For SnSiO4 (Pmmm), the aim is a band gap of 2.888 eV, within 0.050 eV, by adjusting the pressure. Each run is calculated with r2SCAN in GPAW. Runs could be performed at 0, 5, 10 and 20 GPa and at no other settings.

The search starts at 0 GPa, which gives 2.629 eV.

The first run, at the extreme end of the available settings, gives a value below the target, so only the settings on one side remain. The next is 5 GPa, which gives 2.877 eV.

The search thus ends after two runs, the target of 2.888 eV being met within the tolerance.